The aim is to find the pressure that brings the lattice parameter c of TiIr3O8 (C2/m) to 4.5190 Å, to within 0.0030 Å. Each run is a calculation with PBEsol in Quantum ESPRESSO 7.5. Calculations are available only at 0, 2.5, 5 and 10 GPa.

At 5 GPa, the first calculation gives 4.5023 Å. So far the value is too low. It is known that pressure usually shortens the lattice parameters, and this points to 0 GPa as the next setting. The calculation there gives 4.5323 Å. On a straight line through the last two runs, the target falls at roughly 2.2 GPa. The next run is therefore at 2.5 GPa, which gives 4.5174 Å. The target is reached within the tolerance, and the search finishes here.

The table below lists all of these runs in the order in which they were made.

```
pressure (GPa)	c (Å)
5	4.5023
0	4.5323
2.5	4.5174
```